The question is at which pressure the lattice parameter a of GaAs (Pa-3) reaches 6.89 Å, within 0.01 Å. Calculations with PET-OMAD-S in UPET provide the answer. Calculations are available only at 0, 1.5, 3 and 6 GPa, so the search is confined to these settings.

The value obtained at 0 GPa, the starting point, is 6.94 Å. It is known that pressure usually shortens the lattice parameters. As the result so far was too high, the search continued with 1.5 GPa, yielding 6.89 Å. This is close enough to the target of 6.89 Å, and the search ended after two runs.